Which of the crystals that contain rubidium reaches the wanted band gap?

This page follows a search among 10 crystals that contain rubidium for a band gap of 2.31 eV, within 0.10 eV. Each candidate gets its own AM05 calculation in SIESTA.

For each candidate, we already know the volume per atom from previous calculations. The table collects these values.

| candidate | structure | volume per atom (Å³) |
|---|---|---|
| Rb3K3Cu2O2 | P-4m2 | 31.584 |
| CsRbP2H4O8 | Pm | 14.039 |
| Rb2SnCl6 | Fm-3m | 30.421 |
| Rb2S3N2O3 | Pm | 23.182 |
| RbZn2BBr2O3 | R32 | 23.621 |
| RbNa3F4 | Pm-3m | 16.309 |
| RbCdF3 | cubic perovskite | 17.676 |
| RbKH2 | P4/mmm | 25.531 |
| Rb3CrBr6 | I4/mmm | 39.796 |
| RbNbO3 | Amm2 | 13.521 |

Among crystals that contain rubidium, a larger volume per atom mostly goes with a smaller band gap, according to earlier results. This guides which candidate we try. We start with RbNa3F4, which gives 4.84 eV. Since the value is too high, we try Rb3K3Cu2O2, which has a larger volume per atom (31.584 Å³). It gives 0.17 eV. Fitting a straight line to the last two results gives about 24.584 Å³ for the volume per atom. The closest candidate left is RbKH2 (25.531 Å³), which yields 2.77 eV. We need a lower result, so we take Rb2SnCl6, with a larger volume per atom of 30.421 Å³. The calculation gives 2.30 eV. That makes this crystal the one we want, and we stop here.